This search runs through 12 crystals of three elements, one PBEsol calculation in the unnamed code at a time, until a density of 10.559 g/cm³, within 0.400 g/cm³, turns up. For each candidate, the table lists the mean atomic mass, which is known beforehand.

```
candidate,structure,mean atomic mass (u)
WSiGe,Cm,94.85
FeCo2Ni,P4/mmm,58.10
CdHgS2,Cm,94.28
WMoC,P3m1,97.27
In4Co7Au,P2/m,89.07
CuAuO2,R-3m,73.13
Na3V6N11,P4bm,26.43
Nb2Al3Cu,P6_3/mmc,55.05
Ga3B2P5,R3m,38.57
CrPdPt2,P4/mmm,137.14
NbMoN2,P6_3/mmc,54.22
TiWO4,Imm2,49.28
```

Earlier results for crystals of three elements show that those with a higher mean atomic mass mostly have a higher density as well. This trend guides the choice of candidates. For WSiGe, the first candidate, the calculation returns 11.151 g/cm³. Too high. We turn to In4Co7Au, whose mean atomic mass is lower at 89.07 u, and obtain 10.703 g/cm³. This is the crystal the search is after, found after two runs.